Among 11 crystals that contain tantalum, we look for one with a mean nearest-neighbour distance of 2.612 Å within 0.030 Å, calculating candidates one at a time with SevenNet-l3i5 in SevenNet 0.13.0. The table gives the known mean atomic mass of each candidate.

```
candidate      structure  mean atomic mass (u)
TaGe3             I4/mmm                  99.7
TaNb2AsO10          P4mm                  43.0
ScTaO4            Cmc2_1                  48.3
TiTaVSi6              P2                  49.8
Sr2TaAlO6         P4/mcc                  47.9
BaSrTa2O6          Fm-3m                  68.3
LuScTa2O8             P2                  59.2
TaCo3               R-3m                  89.4
TaVS5               I4mm                  56.0
Ta2Nb2SbAs4P3         Cm                  88.5
TaWSi4              C2/m                  79.5
```

Earlier results for crystals that contain tantalum show that those with a higher mean atomic mass mostly have a larger mean nearest-neighbour distance, which guides the choice.

1. The first candidate, BaSrTa2O6, gives 2.220 Å.
2. The value falls short of the target, so Ta2Nb2SbAs4P3, with a higher mean atomic mass of 88.5 u, comes next and gives 2.592 Å.

This result is within tolerance of the target, so this is the crystal sought.